Using PBEsol in SIESTA 5.4.2, we calculate the band gap of ScAlInN3 (P3m1) at several values of the thickness of a film with (11-20) faces until it reaches 0.396 eV, within 0.020 eV. Here the available settings are 4.7, 6.2, 7.8 and 9.4 Å, and results exist for no others.

A first calculation at 6.2 Å yields 0.355 eV.

The value is below the target, but one run alone does not show the direction, so we try 9.4 Å next and obtain 0.409 eV. With this result inside the tolerance, the search is finished.